In this exercise, the biaxial strain in the (001) plane is varied until the minimum direct gap of AlGa3O6 (Cm) lies within 0.008 eV of 2.777 eV. The minimum direct gap is calculated with LDA in SIESTA. Structures were not relaxed with the method used here but earlier, with PBEsol. Keep in mind that calculations are possible at -1.5, -1, -0.5 and 0 % only.

Starting at 0 %, the result is 2.616 eV.

Since the starting setting was an extreme one and its result came out too low, the search can only move in one direction. Trying -1 % gives 2.730 eV.

From a linear estimate based on the last two runs, the target lies near -1.41 %. The closest setting we can use is -1.5 %, giving 2.779 eV.

Since this is within the tolerance, no further runs are needed. In total the search took three runs.